Finding the pressure that gives H3SeC4 (P2_1/c) a chosen lattice parameter a

The aim is to find the pressure at which H3SeC4 (P2_1/c) has a lattice parameter a of 9.1010 Å, to within 0.0200 Å. Each trial setting is calculated with r2SCAN+D3(BJ) using the unnamed code. Runs are available at 0, 1.5, 3 and 6 GPa and at no other settings.

We begin at 6 GPa and obtain 8.9633 Å. The value obtained so far is too low. Since pressure usually shortens the lattice parameters, the next run uses 3 GPa, which gives 9.0983 Å. The result is close enough to the target of 9.1010 Å, and no further runs are needed.